### Determination of the biaxial strain in its plane that gives HfSn3S8 (single layer) the required electron affinity

The aim is to find the biaxial strain in its plane at which the electron affinity of HfSn3S8 (single layer) reaches 5.95 eV, within 0.01 eV. This is determined by calculations with PBE in Quantum ESPRESSO 7.5. Calculations are available only at the following settings: -1, 0, +1 and +2 %.

An initial calculation at 0 % yields 5.90 eV.

As the value is too low and its dependence on the setting is not yet known, the next run is made at -1 %, with the result 5.84 eV.

The straight line through the two latest results crosses the target at about +0.8 %. Accordingly, the next run is made at +1 %, the closest available setting. It gives 5.95 eV.

This is sufficiently close to 5.95 eV, and the search concludes at this point.